Setting the band gap of SiGe5N8 (Pm) through the biaxial strain in the (001) plane

Target: a band gap of 2.53 eV for SiGe5N8 (Pm), within 0.01 eV. The setting varied is biaxial strain in the (001) plane, and each run is carried out with LDA in Quantum ESPRESSO. Calculations can be carried out only at 0, +0.5, +1 and +1.5 %, so any answer is restricted to these settings.

The search begins with a run at +1 %. The result is 2.50 eV. Since the value is too low and one run gives no sense of direction, 0 % is tried next. The result is 2.61 eV. A straight line through the last two runs reaches the target at about +0.73 %. The nearest available setting is +0.5 %, which gives 2.57 eV. The search ends without a match. Settings +0.5 % and +1 % are adjacent and bracket 2.53 eV, yet both results fall outside the tolerance. Of the two, +1 % comes closest with 2.50 eV, and linear interpolation places the target at roughly +0.79 %.